At which pressure does CaCuO2 (P4/mmm) have a mean nearest-neighbour distance of 2.0527 Å? A deviation of up to 0.0030 Å is accepted. The search uses PET-OMAD-S calculations run in UPET 0.3.1. Calculations can be performed at 0, 5, 10 and 20 GPa and at no other setting.

A first run at 20 GPa gives 1.9871 Å. Status: the value is too low. Known relation: pressure usually brings the atoms closer together. Next setting: 5 GPa. Result: 2.0310 Å. Drawing a straight line through the last two runs puts the target at about -2.4 GPa. The run is made at 0 GPa, as close as possible. It gives 2.0507 Å. This value is within the tolerance around the target of 2.0527 Å. The search is complete after three runs.